The question addressed here is what biaxial strain in the (001) plane gives ZnHgSeS (Pmm2) a mean nearest-neighbour distance of 2.407 Å, to within 0.002 Å. Each step is a calculation with PBEsol, carried out in VASP 6.6.1. The available settings are limited to -3, -1.5, 0, +1.5 and +3 %.

The search begins at -1.5 %, which yields 2.416 Å.
The value so far is too high. Since stretching a crystal usually moves its atoms apart, the next run used -3 %, which gave 2.407 Å.
That lies close enough to 2.407 Å, and the search stops after two runs.